## Setting the density of Si3Ge4Sn (Amm2) by varying the biaxial strain in the (001) plane

Using PBEsol in VASP, we search for the biaxial strain in the (001) plane at which the density of Si3Ge4Sn (Amm2) equals 4.416 g/cm³, give or take 0.009 g/cm³. Since calculations could be done at -1.2, 0, +1.2 and +2.4 % only, the question must be answered among these values.

We begin at 0 % and obtain 4.473 g/cm³. With the value too high, the relevant fact is that stretching a crystal usually lowers its density. Accordingly the next run uses +1.2 %, giving 4.412 g/cm³. This is within the tolerance, so the search ends here. Interpolation between the calculated points puts the setting for exactly 4.416 g/cm³ at about +1.12 %.